Which of 9 films that contain zirconium has a density of states near the Fermi level of 1.77 states/eV per atom, within 0.03 states/eV per atom? The density of states near the Fermi level is calculated with PBEsol in VASP, one candidate at a time.

Mean nearest-neighbour distance for each candidate, from earlier calculations:

```
candidate,crystal structure,film,mean nearest-neighbour distance (Å)
ZrNiSi2(100),Pmn2_1,9.6 Å,2.4168
ZrAuPd(110),–,"10 Å, Pd at the surface",2.7220
ZrHf2CN2(10-10),P-3m1,8.4 Å,2.1244
ZrHf2TiN4(010),C2/m,4.7 Å,2.1449
ZrTa(111),–,"10 Å, Ta at the surface",2.9187
Zr3CN(0001),R-3,21.1 Å,2.2269
Zr2Ir(101),I4/mcm,6.4 Å,2.6534
Zr2InCo2(100),P4/mbm,10.6 Å,2.5816
ZrHfIn2(010),P2_1/m,10.2 Å,2.8941
```

Earlier results for films that contain zirconium show that those with a larger mean nearest-neighbour distance mostly have a higher density of states near the Fermi level. Used this to choose the next candidate. First candidate: ZrHfIn2(010), density of states near the Fermi level 0.78 states/eV per atom. The value is too low, so the next pick has a larger mean nearest-neighbour distance. ZrTa(111), with 2.9187 Å, gives 1.76 states/eV per atom. Match found: this is the crystal that was looked for. Search closed.